To find the share of Hg replaced by Zn at which HgCdSe2 (Pmn2_1) has a lattice parameter b of 8.523 Å (within 0.020 Å), I ran a series of PET-MAD-S 1.6 calculations in UPET 0.3.1. Calculations can only be run at the following settings: 0, 25, 50, 75 and 100 %.

At 75 %, the calculation gives 8.452 Å. This falls short of the target. To find out which direction raises it, a second run at 25 % was made, giving 8.618 Å.

Linearly, the target would be reached at about 54 %. The nearest setting available is 50 %, and it yields 8.536 Å. At 50 %, the result of 8.536 Å meets the target of 8.523 Å. This took three runs.

For completeness, the runs are listed here in the order in which they were done.

| share replaced (%) | b (Å) |
|---|---|
| 75 | 8.452 |
| 25 | 8.618 |
| 50 | 8.536 |